**Looking among crystals that contain bromine for a set band gap**

Which of 9 crystals that contain bromine has a band gap of 2.5 eV, to within 0.2 eV? The band gap is calculated with r2SCAN+rVV10 in the unnamed plane-wave code, one candidate at a time.

The table lists the mean atomic mass of each candidate, which is already known.

```
candidate  structure  mean atomic mass (u)
CoBr2      CdI2 type                    73
KBr        CsCl type                    60
Ba2CuO2Br       R-3m                    75
MnBr2           R-3m                    72
ZrBr3       P6_3/mcm                    83
SrHfBr6        Fm-3m                    93
HgBr          I4/mmm                   140
LaBr2       P6_3/mmc                   100
BeBr2           Ibam                    56
```

In earlier results for crystals that contain bromine, the band gap was mostly smaller where the mean atomic mass was higher. This rule, limited to crystals that contain bromine, informs the selection. HgBr is calculated first and gives 2.2 eV. Too low. The next candidate should have a lower mean atomic mass, so LaBr2 (100 u) is tried. It gives 0.8 eV. The result for LaBr2 moved away from the target, against the rule of thumb. So mean atomic mass is not all that counts. The search continues. Since the value is too low, Ba2CuO2Br is chosen for its lower mean atomic mass of 75 u. Its result is 2.5 eV. That result meets the target of 2.5 eV, and the search stops after three runs.